Here the task is to find the biaxial strain in the (11-20) plane that brings the density of states near the Fermi level of PtRu (WC type) to 1.320 states/eV per atom, with a tolerance of 0.010 states/eV per atom. The runs are done with optB88-vdW in CP2K 2026.2. My calculations are limited to the following settings: -3, -1.5, 0, +1.5 and +3 %.

My first calculation is at +1.5 %. It gives 1.531 states/eV per atom. So far the result is too high, but one point alone does not show the direction. At +3 % I obtain 1.613 states/eV per atom. A linear estimate based on the last two runs points to about -2.4 %. At -3 %, the nearest available setting, the result is 1.326 states/eV per atom. That meets the target 1.320 states/eV per atom within the tolerance, and I stop.

For reference, here are all of these runs in the order I carried them out.

```
strain (%)	DOS within 0.2 eV of the Fermi level (states/eV per atom)
1.5	1.531
3	1.613
-3	1.326
```